We are given 11 crystals that contain tungsten and wish to find one whose formation energy lies within 0.080 eV/atom of -1.891 eV/atom. The formation energy is computed for a single candidate at a time, with LDA in SIESTA.

For each candidate the mean nearest-neighbour distance has been calculated before, and the values are listed in the table.

```
candidate            mean nearest-neighbour distance (Å)
CrW2CN2 (Amm2)                                      2.11
WGeO5 (I4mm)                                        1.81
WS3 (ReO3 type)                                     2.31
TaNbW2TeSe7 (Cm)                                    2.56
Ta2WB6 (R-3m)                                       1.96
PtW3 (Cu3Au type)                                   2.78
WSnSe4 (P-6m2)                                      2.65
In2W2SiP (Amm2)                                     2.56
MgZnW2O8 (P2)                                       1.87
Ru3W3P2 (Pm)                                        2.42
TaNbW2Se4S4 (P-6m2)                                 2.49
```

For crystals that contain tungsten, earlier results indicate that the formation energy is mostly higher where the mean nearest-neighbour distance is larger. We let this steer the search.

The first candidate is WS3, whose formation energy comes out at -0.198 eV/atom.

Since the value is too high, we choose WGeO5, with a smaller mean nearest-neighbour distance of 1.81 Å, and obtain -1.931 eV/atom.

This is the crystal that meets the target of -1.891 eV/atom, and we stop after two runs.